For ScTaC2 (Pmmn) we seek the share of C replaced by B that brings its lattice parameter b to 4.524 Å, allowing a tolerance of 0.002 Å. The calculations are run with PET-MAD-S 1.6 in UPET 0.3.1. Runs are available at 0, 6.25, 12.5 and 25 % only, so the answer must be sought among these settings.

The first run, at 25 %, gives 4.554 Å.

The opening run, at an extreme setting, gave too high a value. That leaves settings on a single side. Next is 12.5 %, with a result of 4.535 Å.

From a linear estimate, about 5.3 % should hit the target. The closest available setting is 6.25 %, and its result is 4.524 Å.

This lies within the tolerance, so we are finished after three runs.